For Al2AsP (R3m), the thickness of a film with (11-20) faces giving an ionisation energy of 5.58 eV within 0.02 eV is located with PBEsol calculations in VASP 6.6.1. Runs are restricted to 3.9, 7.9, 11.8 and 15.8 Å, and no other settings can be used.

A first run is made at 11.8 Å, giving 5.50 eV. Too low. A second run at 7.9 Å is needed to establish the direction and gives 5.57 eV. With this, 5.58 eV is matched within the tolerance after two runs, and the search is closed.